Using PBE in Quantum ESPRESSO, we look for the biaxial strain in the (001) plane that brings the band gap of SiGe3O8 (Immm) to 2.7 eV, within 0.1 eV. You may choose only among -3, -2, -1 and 0 %, since no other settings can be run.

At 0 %, the first run gives a value of 1.9 eV. The first run was made at an extreme setting, and the result was below the target. This leaves settings on one side only. We therefore try −1 % next and obtain 2.2 eV. The last two runs define a straight line, which crosses the target at about −2.7 %. At −3 %, the nearest available setting, the result is 2.7 eV. This is within the tolerance, so the search ends after three runs.